### Finding a target band gap among crystals that contain oxygen

Target: a band gap of 0.7 eV, tolerance 0.1 eV, among 12 crystals that contain oxygen. The calculations use r2SCAN+rVV10 in the unnamed plane-wave code and treat one candidate at a time. Each candidate already has a calculated formation energy. The values are these:

```
candidate      structure  formation energy (eV/atom)
Mg2TaAlO6          Fm-3m                      -2.750
TaVO5               Cmmm                      -2.520
BaZr2PbO6           Pmm2                      -3.210
Ca2TaInO6         P4/mmm                      -2.809
Ga2Ge2O5           P-3m1                      -1.268
ZrHfSn2O8           Pmmm                      -2.856
MgZn2Sn3O6          P3m1                      -1.487
TaAlO4                Pc                      -3.232
KNaLi6Pb2O8           P1                      -1.701
AlGaBi2O6             R3                      -2.031
TaNbAl2Pb4O12     I4/mmm                      -2.446
CaNiO2              Cmcm                      -2.121
```

For crystals that contain oxygen, earlier results link a higher formation energy to a smaller band gap in most cases. The search uses this to pick candidates.

The search begins with MgZn2Sn3O6, whose band gap is 0.9 eV. Since the value is too high, we choose Ga2Ge2O5, whose formation energy is higher at -1.268 eV/atom. Its result is 0.6 eV. The result matches the target of 0.7 eV within the tolerance. This is the crystal the search looks for.